**Searching crystals that contain antimony for a given mean nearest-neighbour distance**

Exercise: which of 11 crystals that contain antimony has a mean nearest-neighbour distance of 2.4248 Å, within 0.0300 Å? The mean nearest-neighbour distance is calculated with PBE in the unnamed plane-wave code, one candidate at a time. The table below lists the mean atomic mass of each candidate, known in advance.

| candidate | mean atomic mass (u) |
|---|---|
| Al2Ga3Sb2As3 (R3m) | 73 |
| Nb3Sb (Pm-3n) | 100 |
| GaTl6Sb (P-6m2) | 177 |
| NaCa2Sb3O10 (P4/mmm) | 39 |
| Al3GaSbAs2P (Cm) | 57 |
| GaBSb2 (P-4m2) | 81 |
| KLiNbSbO6 (R3) | 36 |
| Zn2Ni2SbAs (P4mm) | 74 |
| AlGa7Sb6N2 (R3m) | 80 |
| AlGa2Sb2As (P3m1) | 81 |
| CuAu2Sb2 (I4/mmm) | 140 |

Earlier results for crystals that contain antimony show that a higher mean atomic mass mostly goes with a larger mean nearest-neighbour distance. This guides the choice.

We start with NaCa2Sb3O10: 2.0869 Å. The result is below the target, so we move to a higher mean atomic mass and take AlGa7Sb6N2, at 80 u. Result: 2.4187 Å. The search ends here: this crystal is the one sought, after two runs.